The aim is to find, among 11 crystals of three elements, one with a maximum zone-centre phonon frequency without LO shift of 881.7 cm⁻¹ (tolerance 30.0 cm⁻¹). Candidates are calculated one by one using PBEsol in the unnamed plane-wave code. Values of mean nearest-neighbour distance from earlier calculations are listed for every candidate below.

| candidate | structure | mean nearest-neighbour distance (Å) |
|---|---|---|
| ZrSi5C6 | P3m1 | 1.91 |
| Al5GaAs6 | Pmm2 | 2.46 |
| K2TiF6 | P-3m1 | 2.08 |
| NaNbO3 | R-3 | 1.99 |
| MgSc2N | P6_3/mmc | 2.45 |
| AlGa4N5 | I-4m2 | 1.93 |
| ThCo2H2 | P6/mmm | 1.93 |
| CdSiBi2 | I-42d | 2.74 |
| WSiO5 | I4mm | 1.72 |
| Ba2ClF3 | R3m | 2.64 |
| Hf3SnO8 | Immm | 2.08 |

Among crystals of three elements, a larger mean nearest-neighbour distance has mostly gone with a lower maximum zone-centre phonon frequency without LO shift in earlier results. The search used this as a guide.

First candidate: Al5GaAs6, 377.8 cm⁻¹. The value is below the target, so ZrSi5C6 is chosen for its smaller mean nearest-neighbour distance of 1.91 Å. Its result is 894.1 cm⁻¹. This crystal meets the target within the tolerance, and the search finished after two runs.